# Finding the biaxial strain in the (010) plane at which HfTiV2O8 (Cm) reaches a target density

At what biaxial strain in the (010) plane is the density of HfTiV2O8 (Cm) 5.33 g/cm³, to within 0.02 g/cm³? We find out with PBEsol calculations in the unnamed plane-wave code. Runs are possible only at -1.2, 0, +1.2 and +2.4 %.

The first try uses +2.4 % and yields 5.20 g/cm³. With the value too low, the search turns to 0 %, because stretching a crystal usually lowers its density. The run gives 5.36 g/cm³. The results at 0 % and +2.4 % bracket the target, so +1.2 %, between them, comes next and gives 5.28 g/cm³. The target, 5.33 g/cm³, falls between two neighbouring settings, 0 % and +1.2 %. Neither result lies within the tolerance, so no setting fits. 0 % comes nearest with 5.36 g/cm³. By linear interpolation, the target corresponds to about +0.5 %.